## Finding the biaxial strain in the (001) plane at which ZrTiO4 (I-4m2) reaches a target maximum zone-centre phonon frequency without LO shift

For ZrTiO4 (I-4m2), we look for the biaxial strain in the (001) plane that gives a maximum zone-centre phonon frequency without LO shift of 667 cm⁻¹ within 4 cm⁻¹. Each run is a calculation with PBEsol in VASP. The setup permits calculations at -1, 0, +1 and +2 %, and no other values can be chosen.

A first calculation is made at 0 %. The result is 660 cm⁻¹.

The value is below the target, and one run alone does not indicate the direction of change. A second run at -1 % gives 681 cm⁻¹.

No available setting meets the tolerance. The target of 667 cm⁻¹ falls between the results for the neighbouring settings -1 % and 0 %, and the closest result is that of 0 %, namely 660 cm⁻¹. Linear interpolation between the two places the target at about -0.3 %.